### Matching a target electron affinity within a set of films with (110) faces that contain nitrogen

Using HSEsol in VASP 6.6.1, we look for a crystal with an electron affinity of 3.14 eV, within 0.10 eV, among 8 films with (110) faces that contain nitrogen. The candidates are calculated one by one. Before these calculations, all structures were relaxed with PBEsol. For each candidate, the band gap is known from earlier calculations, as shown in the table.

```
candidate      crystal structure                    film  band gap (eV)
In2AsN(110)                    –   9 Å, N at the surface          0.179
ScAlN2(110)               P4/mmm                   4.3 Å          2.109
YScIn2N4(110)                  –   9 Å, Y at the surface          0.649
AlN(110)               rock salt                   8.6 Å          2.192
GaN(110)                       –  8 Å, Ga at the surface          0.185
LaTaN2O(110)                Fmmm                  11.2 Å          2.107
ScInN2(110)                    –  9 Å, Sc at the surface          0.853
Sc2Ga3N5(110)                  –  8 Å, Sc at the surface          1.526
```

Earlier results for films with (110) faces that contain nitrogen show that those with a larger band gap mostly have a smaller electron affinity. We use this to guide the choice.

The first candidate is ScAlN2(110), and its electron affinity comes out as 2.10 eV. Since we are below the target, we move to a smaller band gap and try Sc2Ga3N5(110), with a band gap of 1.526 eV. This gives 1.96 eV. Sc2Ga3N5(110) does not follow the rule of thumb and moves us away from the target. The band gap is only a rough guide, so we carry on. We need a higher result, which points to a smaller band gap. YScIn2N4(110), with 0.649 eV, gives 3.09 eV. We are within the tolerance now, so the search stops here with this crystal after three runs.